This page records a search among 9 crystals of space group P3m1 that contain sulfur for a maximum zone-centre phonon frequency without LO shift of 362.20 cm⁻¹, with a tolerance of 7.00 cm⁻¹. Each candidate is calculated in turn with PET-MAD-S 1.6 in UPET 0.3.1. Below, each candidate is listed with its known mean atomic mass.

```
candidate,mean atomic mass (u)
Hg4TeSe2S,140.00
SnPb2Se2S,120.52
ZnHgS2,82.52
Hg6TeSe2S3,132.11
Mg6TeSe2S3,43.96
Zn2Cd2TeSe2S,84.15
Mg4TeSe2S,51.85
Mg6TeSeS4,40.05
Hg4Te2SeS,146.07
```

The choice is guided by earlier results for crystals of space group P3m1 that contain sulfur, in which candidates with a higher mean atomic mass mostly have a lower maximum zone-centre phonon frequency without LO shift.

1. Starting with Zn2Cd2TeSe2S, the result is 305.84 cm⁻¹.
2. The value falls short of the target, which points to a lower mean atomic mass. The next candidate is Mg4TeSe2S, with 51.85 u, giving 371.94 cm⁻¹.
3. The result is too high. Choosing a higher mean atomic mass, we take ZnHgS2, whose mean atomic mass is 82.52 u, and get 322.93 cm⁻¹.

The results gathered so far, together with the search rule, narrow the mean atomic mass of the wanted crystal to between 51.85 u and 82.52 u. As there are no untried candidates in that range, the search ends here. The closest we got was Mg4TeSe2S's value of 371.94 cm⁻¹.